### Elastic constant C13 of crystals that contain antimony: search for a target value

Among 8 crystals that contain antimony, one with an elastic constant C13 of 21.8 GPa (tolerance 0.7 GPa) is sought. Each candidate is calculated in turn at the PBEsol level in GPAW.

Values of formation energy for each candidate, from earlier calculations, are listed below.

| candidate | structure | formation energy (eV/atom) |
|---|---|---|
| In3SbAs2 | I-4m2 | −0.14 |
| KHgSb | P6_3/mmc | −0.37 |
| Al2SbAs | P3m1 | −0.24 |
| RbMgSb | P4/nmm | −0.59 |
| Ga2SbAs | P3m1 | −0.18 |
| KMgSb | P4/nmm | −0.60 |
| AlIn3Sb4 | P3m1 | −0.07 |
| B2SbAs | P3m1 | 0.23 |

Earlier results show that elastic constants C13 of crystals that contain antimony mostly rise with their formation energies. The choice of candidates follows this.

Starting with B2SbAs, the result is 28.8 GPa. The result exceeds the target. The next candidate has a lower formation energy: AlIn3Sb4 (−0.07 eV/atom), which gives 21.4 GPa. The result matches the target, which identifies this crystal as the one sought and ends the search.